**Target density: a search across crystals of space group Pmma**

Among 9 crystals of space group Pmma, I searched for one whose density equals 2.08 g/cm³ to within 0.40 g/cm³, using PBE calculations in the unnamed plane-wave code, one candidate at a time.

The table below gives the known mean atomic mass for every candidate.

```
candidate  mean atomic mass (u)
Si4S                      28.88
FeCl                      45.65
Nb2PdSe4                  86.87
AgW                      145.86
KRe                      112.65
NbCl                      64.18
OsBr                     135.07
AuIr                     194.59
PtAs                     135.00
```

I picked the next candidate using a trend seen in earlier results for crystals of space group Pmma, where those with a higher mean atomic mass mostly also have a higher density.

The first candidate is KRe, whose density comes out as 6.18 g/cm³. The value is above the target. Moving to a lower mean atomic mass, I calculated NbCl, whose mean atomic mass is 64.18 u, and found 4.75 g/cm³. Because this is too high, I picked FeCl next, with a lower mean atomic mass (45.65 u). The calculation yields 3.74 g/cm³. Since the result exceeds the target, the next candidate has a lower mean atomic mass. I took Si4S (28.88 u) and obtained 2.12 g/cm³. That is within the tolerance of the target, and I stopped the search at this crystal.